This search asks which biaxial strain in the (001) plane gives LuH2 (fluorite) a Fermi velocity of 7.683 ×10⁵ m/s, within 0.006 ×10⁵ m/s. The calculations are done with r2SCAN in the unnamed code. Runs can be done at 0, +0.75, +1.5 and +2.25 %, but not at any setting in between or beyond.

At 0 %, the first result is 7.695 ×10⁵ m/s. Starting at one end of the range gave a value above what we want. From here the search can only go one way, so we try +1.5 %. The result is 7.632 ×10⁵ m/s. The runs at 0 % and +1.5 % fall on either side of the target. A run at +0.75 %, in between, gives 7.666 ×10⁵ m/s. The search ends without a match. The neighbouring settings 0 % and +0.75 % give results on either side of 7.683 ×10⁵ m/s, and neither falls within the tolerance. Closest is 0 %, at 7.695 ×10⁵ m/s. Drawing a straight line between them puts the target at roughly +0.31 %.